Which of 11 sheets that contain selenium has an electron affinity of 3.725 eV, within 0.060 eV? To find out, we calculate the electron affinity with PBEsol in Quantum ESPRESSO, one candidate at a time.

The table below collects the band gap of each candidate, taken from earlier calculations.

| candidate | band gap (eV) |
|---|---|
| WSeC | 0.0 |
| Zr4TeSe3S4 | 0.3 |
| In2Se3 | 0.4 |
| Bi2Te2Se | 0.8 |
| Sc2ZnSe4 | 1.0 |
| MgSc2Se4 | 1.4 |
| HgSbSe3 | 0.6 |
| WMo3Se8 | 1.5 |
| VReSe4 | 1.1 |
| Hf3Se5S | 0.8 |
| HfPtSe2S2 | 0.5 |

Previous results give us a rule of thumb for sheets that contain selenium. When their band gap is larger, their electron affinity is mostly smaller, and this guides the choice.

We start with Bi2Te2Se, which comes out at 4.609 eV. The value lies above the target. A crystal with a larger band gap should help, so MgSc2Se4 (1.4 eV) is next, giving 4.185 eV. The result is above the target, so we turn to a crystal with a larger band gap, namely WMo3Se8 (1.5 eV), which gives 3.757 eV. So this is the crystal we set out to find, and it took three runs to get there.